**Setting the strain normal to the plane of Li4Mg (C2/m) by varying the biaxial strain in the (001) plane**

The question is which biaxial strain in the (001) plane gives Li4Mg (C2/m) a strain normal to the plane of -0.688 %, with a tolerance of 0.200 %. rev-vdW-DF2 calculations in CP2K settle it. Only the settings -3, -1.5, +1.5 and +3 % are available for calculation, and no values in between can be run.

At -1.5 %, the first calculation gives 1.051 %. It is known that a crystal that is stretched in a plane usually gets thinner across it. Because the current value is too high, the next run used +1.5 % and obtained -0.628 %. This is within the tolerance. The search is complete after two runs.